Consider 9 crystals of three elements. Using r2SCAN in VASP, we calculate the effective hole mass candidate by candidate until one reaches 0.85 mₑ within 0.04 mₑ.

The table below lists, for each candidate, the minimum direct gap obtained in earlier calculations.

```
candidate	structure	minimum direct gap (eV)
Ba2AuP	Heusler	1.15
LaTlTe2	R-3m	2.08
Sc2InN3	P-3m1	2.49
ScAuTe2	R-3m	1.02
GaInS2	I222	0.35
RbBSe3	P2_1/c	2.00
GaAlSb2	Pmc2_1	0.80
CaCO3	R-3c	5.83
In3BN4	R-3m	0.83
```

Earlier results for crystals of three elements show that those with a larger minimum direct gap mostly have a larger effective hole mass, and we use this to guide the choice among the candidates.

Beginning with Ba2AuP, we find 0.27 mₑ.

That falls short, so we pick a candidate with a larger minimum direct gap, namely Sc2InN3 (2.49 eV), which yields 0.42 mₑ.

Since the result is too low, we choose CaCO3, whose minimum direct gap of 5.83 eV is larger. The calculation gives 2.67 mₑ.

We now check whether any candidate remains worth computing. The results collected so far, interpreted through the rule that guided the search, indicate that the wanted crystal has a minimum direct gap between 2.49 eV and 5.83 eV. Among the untried candidates there is none with a minimum direct gap in that range, so the search for 0.85 mₑ ends here after three runs. The closest value we reached was 0.42 mₑ, belonging to Sc2InN3.